The question here is which biaxial strain in the (0001) plane brings the mean nearest-neighbour distance of SrZrN2 (R-3m) to 2.3559 Å, with a tolerance of 0.0010 Å. The runs were done with PBE in Quantum ESPRESSO. The set of possible settings is limited to -2.4, -1.6, -0.8 and 0 %.

Our first run is at 0 %. It yields 2.3749 Å. Because stretching a crystal usually moves its atoms apart, a value that is too high calls for -0.8 % next. This run gives 2.3651 Å. A linear estimate from the last two runs puts the target near -1.55 %. We run at -1.6 %, the closest setting available, and get 2.3555 Å. This meets the target of 2.3559 Å within the tolerance, so no further runs are needed. In total the search took three runs.